The task is to find, among 11 crystals of four elements, a crystal whose Debye temperature is 508 K. A deviation of 20 K is allowed. The calculations use PET-OMat-S in UPET 0.3.1, one crystal after another.

Each candidate's volume per atom is known from earlier calculations and is shown in the table.

| candidate | structure | volume per atom (Å³) |
|---|---|---|
| Al4SeC2S | I-4 | 16.118 |
| YSc2InN4 | P2/m | 12.707 |
| ZrTiNi8As4 | Cmmm | 13.147 |
| Li2NiCuO4 | I-4m2 | 8.655 |
| ZrTi3Si3Ge | Pm | 16.016 |
| Ti2Ta2VN5 | P-6m2 | 10.065 |
| Sc3Al2InN6 | P31m | 13.331 |
| GeSn4Te4S | R3m | 30.704 |
| In6Sb3As2P | P3m1 | 32.479 |
| AlGaPN | Pmc2_1 | 15.400 |
| FeNi4GeO8 | F-43m | 10.354 |

Earlier results for crystals of four elements show that those with a larger volume per atom mostly have a lower Debye temperature. We use this to choose the next candidate. First we calculate In6Sb3As2P. This gives 203 K. Too low. We move to a smaller volume per atom and choose ZrTi3Si3Ge (16.016 Å³). This gives 516 K. This crystal is the one we were looking for.